The task is to find, among 12 crystals of space group Pmmm, a crystal whose density of states near the Fermi level is 0.28 states/eV per atom within 0.05 states/eV per atom. The calculations use TPSS in VASP. They are done one candidate at a time. Before these calculations, all structures had been relaxed with PBEsol.

The table gives the known mean atomic mass of each candidate:

| candidate | mean atomic mass (u) |
|---|---|
| TaCoRuMo | 109 |
| ZnPbB4 | 53 |
| MnFe2Ni2Pt3 | 109 |
| Fe2Ni2Pt3Ir | 126 |
| FeCoNiPd | 70 |
| PdPt3 | 173 |
| ZnGeB4 | 30 |
| HfTiSi2 | 71 |
| ZnSnB4 | 38 |
| Zn4Cu2AuPt | 98 |
| MnFePdPt | 103 |
| Ni3Pd | 71 |

We know something from earlier results. In crystals of space group Pmmm, the density of states near the Fermi level is mostly higher when the mean atomic mass is higher. The search uses this.

1. Starting with ZnGeB4, we obtain 0.21 states/eV per atom.
2. We are below the target. We pick a crystal with a higher mean atomic mass. That is ZnSnB4, with 38 u, and it gives 0.21 states/eV per atom.
3. Too low. The next choice is ZnPbB4, whose mean atomic mass is higher, at 53 u. Its result is 0.24 states/eV per atom.

This crystal is the one sought. The search took three runs.